Using PBE in VASP, we looked for the share of B replaced by Zn at which the lattice parameter c of B2Te5 (I4/m) equals 6.23 Å to within 0.01 Å. The settings open to us are 0, 6.25, 12.5 and 25 %, and no runs are possible in between.

A first run at 0 % comes out at 6.17 Å.

Since the extreme setting we began with gave a value that was too low, the search could only proceed in one direction. Running 6.25 % next gave 6.23 Å.

This lies within the tolerance of the target, so the search ends here, after two runs.